The task is to find the strain along [0001] under uniaxial stress at which the mean nearest-neighbour distance of AlBP2 (R3m) reaches 2.0923 Å, within 0.0008 Å. Calculations with PET-MAD-S 1.6 in UPET answer this. Calculations are available only at -0.8, 0, +0.8 and +1.6 %.

The search starts at 0 %. The result is 2.0806 Å. A result that is too low calls for a change of setting. The change is chosen because stretching a crystal usually moves its atoms apart. +0.8 % is taken next. It yields 2.0867 Å. A linear estimate from the last two runs puts the target near +1.53 %. The closest setting that can be used is +1.6 %. The run there gives 2.0924 Å. This is within the tolerance. The search ends here.